**Worked example: a target band gap among crystals that contain hafnium**

Task: search 14 crystals that contain hafnium for a band gap of 3.857 eV within 0.200 eV, running r2SCAN in Quantum ESPRESSO 7.5 for one candidate at a time. All crystal structures had first been relaxed with PBE.

The mean atomic mass of each candidate is already known:

```
candidate    structure  mean atomic mass (u)
Zr3HfN4           Cmmm                    64
BaSrHfTiO6        Pmmm                    55
ZrHfN2           P-6m2                    74
HfO2          fluorite                    70
ZrHfTiSiO8       I-4m2                    39
Sr2HfTiO6        Fm-3m                    50
HfNb2C3           C2/m                    67
ZrHfTi2O8        I-4m2                    41
HfMoC2           P-3m1                    75
Hf2TiSiO8        I-4m2                    47
La4HfTi3O14       R-3m                    50
HfTiO4           P-4m2                    48
HfTaN2           P-6m2                    97
ZrHfPt6B          P4mm                   161
```

Guide: in earlier results for crystals that contain hafnium, the band gap is mostly smaller where the mean atomic mass is higher. Calculating Zr3HfN4 first yields a band gap of 0.000 eV. Too low, so the next pick has a lower mean atomic mass: ZrHfTiSiO8, 39 u, giving 4.154 eV. The last two results, on a straight line, meet the target at a mean atomic mass of about 41 u. Nearest among those left: ZrHfTi2O8, 41 u, giving 3.964 eV. Its value matches 3.857 eV within the tolerance, so this is the crystal looked for.